# The effective electron mass of crystals that contain magnesium: looking for a match

One at a time, 13 crystals that contain magnesium are examined with PBEsol in VASP to find a crystal whose effective electron mass comes to 0.613 mₑ, within 0.020 mₑ.

For each candidate, the band gap is already known from previous calculations:

| candidate | band gap (eV) |
|---|---|
| MgTe2 (Pa-3) | 1.0 |
| MgZn3O4 (Cc) | 1.3 |
| Mg5PbTe2Se4 (Cm) | 1.8 |
| Mg2ZnPbTe4 (Cm) | 1.1 |
| MgSiO3 (R-3c) | 3.7 |
| Li2Mg2CS (P4mm) | 1.2 |
| Mg5TeS4 (R3m) | 1.1 |
| MgHgS2 (P6_3mc) | 0.7 |
| MgCuAgSiS4 (I-4) | 1.5 |
| Mg2Zn2CdO5 (R3m) | 0.6 |
| MgZn3Cd4Te5Se3 (Pm) | 0.6 |
| NaLiMg2F6 (Amm2) | 6.9 |
| LiMgF3 (Cmcm) | 7.2 |

Among crystals that contain magnesium, previous calculations indicate that a larger band gap usually goes with a larger effective electron mass. This trend informs which candidate to examine next.

The first calculation, for MgZn3Cd4Te5Se3, yields 0.076 mₑ.

The last result lies below the target, which points to a crystal with a larger band gap. LiMgF3, at 7.2 eV, produces 0.614 mₑ.

This crystal is therefore the one sought, and the search ends here.